### Which of the crystals that contain niobium has the shear modulus we want

The question was which of 11 crystals that contain niobium comes to a shear modulus of 123.26 GPa, within 5.00 GPa. I calculated the shear modulus one candidate at a time with PET-OMAD-S in UPET.

For each candidate, the volume per atom is known from earlier calculations. Here they are:

```
candidate,volume per atom (Å³)
Zr2Nb2VN5 (R3m),10.6
NbVC2 (P4/mmm),10.0
NbMoSi (Fmmm),15.0
HfNbC2 (P-6m2),12.0
Nb7V (P2/m),17.0
NbCu3Se4 (P-43m),21.8
Ta3NbC4 (Pm-3m),11.0
Zr2Nb4C3 (C2/m),14.7
Nb3W (Pmma),17.0
TaNb5P6 (Pmm2),15.5
Ta3NbRu4Sb4 (P-43m),19.1
```

The choice was guided by earlier results for crystals that contain niobium, where those with a larger volume per atom mostly have a lower shear modulus. The first candidate was Ta3NbRu4Sb4, with a shear modulus of 59.12 GPa. Being too low, the result pointed to a crystal with a smaller volume per atom. That was Zr2Nb4C3, at 14.7 Å³, with a result of 57.07 GPa. The rule of thumb failed for Zr2Nb4C3, whose result lay further from the target, so the volume per atom alone does not settle it. The search continued from that point. Since the result was below the target, I moved to NbVC2, with a smaller volume per atom of 10.0 Å³, and got 155.59 GPa. Since the result was above the target, I moved to HfNbC2, with a larger volume per atom of 12.0 Å³, and got 68.20 GPa. The last two results, joined by a straight line, point to a volume per atom of about 10.7 Å³. Among the remaining crystals Zr2Nb2VN5 is closest, with 10.6 Å³, and it gave 121.70 GPa. This is therefore the crystal the search was meant to find, reached after five runs.